This part of the report searches for the biaxial strain in its plane that gives HfTiS6 (single layer) an effective electron mass of 0.57 mₑ, within 0.01 mₑ, based on calculations with PBEsol in GPAW. Only the settings -1, 0, +1 and +2 % were available for the runs.

At +2 %, the first calculation gives 0.61 mₑ. Run one used an end setting and came out too high. That leaves settings on one side only. Next is 0 %, which gives 0.53 mₑ. A straight line through the last two runs reaches the target at about +1.0 %, so the next run was made at the nearest available setting, +1 %, which gives 0.57 mₑ. This is close enough to the target of 0.57 mₑ, so the search ended after three runs.